Electron affinity of BiSbTe3 (single layer) as a function of strain along the line at right angles to a shortest lattice vector under uniaxial stress

For BiSbTe3 (single layer), which strain along the line at right angles to a shortest lattice vector under uniaxial stress gives an electron affinity of 3.994 eV? Within 0.009 eV is close enough. Calculations with HSE06@PBE in GPAW 26.7.0 will tell. Before these calculations, each crystal structure had been relaxed with PBEsol. Runs are only possible at -1.5, -0.75, 0, +0.75 and +1.5 %.

At 0 %, the starting point, the value is 4.061 eV. That is too high. One run cannot show which way to go, so we try a second setting, at -1.5 %. It gives 3.997 eV. The target is met, so the search finishes.